The aim is to find which of 10 crystals that contain antimony has a minimum direct gap of 2.73 eV, within 0.10 eV. The minimum direct gap is calculated for one candidate at a time with r2SCAN in VASP 6.6.1. The table below lists the formation energy of each candidate, taken from earlier calculations.

| candidate | structure | formation energy (eV/atom) |
|---|---|---|
| BaHfSb2O8 | P-3m1 | −2.288 |
| Al4GaSb2As3 | I-4m2 | −0.443 |
| GaSb | P4_2/mnm | −0.147 |
| SiSb12O20 | I23 | −1.550 |
| AlGaIn2Sb4 | P-4m2 | −0.229 |
| Ga4SbAs2P | P-42m | −0.373 |
| Cs2AgSbCl6 | Fm-3m | −1.512 |
| KNa2Sb | Heusler | −0.587 |
| Al3GaSbAs3 | R3m | −0.470 |
| Be2GeSnSb4 | I-4 | −0.003 |

For crystals that contain antimony, earlier results indicate that the minimum direct gap is mostly smaller when the formation energy is higher. This rule guided the next choice.

The first calculation is for GaSb and gives 0.42 eV. The result is too low, so a crystal with a lower formation energy is chosen next: Cs2AgSbCl6, with −1.512 eV/atom. It gives 2.66 eV. This crystal is therefore the one that was looked for.